The strain along [001] under uniaxial stress at which LaMnGe (P4/nmm) reaches a target volume per atom

I looked for the strain along [001] under uniaxial stress at which the volume per atom of LaMnGe (P4/nmm) reaches 20.482 Å³, within 0.010 Å³, by calculating it with PBEsol in VASP. Only -2, -1, 0, +1 and +2 % can be used as settings.

Starting at 0 %, I obtain 20.410 Å³. I found the value to be too low. As stretching a crystal usually gives it more volume, the next setting to try was +2 %, and it gave 20.573 Å³. A linear estimate from the last two points gives about +0.9 %, so I chose the nearest available setting, +1 %. This yields 20.483 Å³. This is within the tolerance of the target, so I stopped the search here.